## A target Young's modulus among crystals that contain aluminium

Among 10 crystals that contain aluminium, we look for one with a Young's modulus of 68 GPa, to within 10 GPa. Candidates are calculated one after another with PBEsol in VASP. The table gives the formation energy of the candidates, taken from earlier calculations.

```
candidate       structure  formation energy (eV/atom)
AlCuGe       half-Heusler                        0.07
AlCuAgPd            F-43m                       -0.34
AlGaH6               Imma                        0.10
Al3InN4            P4/mmm                       -0.84
Sc2AlGaN4            Pmmm                       -1.30
AlGaS5                I-4                       -0.52
Al3GaSb2As2          Amm2                       -0.22
AlAgPtRu            F-43m                       -0.15
ScAl2Ga3N6          P-4m2                       -1.06
MgZnAl4Te8          F-43m                       -0.43
```

Within crystals that contain aluminium, earlier results show that candidates with a higher formation energy mostly have a lower Young's modulus. The next candidate is chosen accordingly. We start with Al3GaSb2As2. The result is 85 GPa. To lower the result, AlAgPtRu is taken next, with a higher formation energy of -0.15 eV/atom. It gives 155 GPa. AlAgPtRu breaks the rule of thumb: its result is further from the target. Other factors than the formation energy matter here. The search continues. Since the value exceeds the target, we move to a higher formation energy and take AlGaH6, whose formation energy is 0.10 eV/atom. The result is 69 GPa. This is the crystal that was looked for. The search took three runs.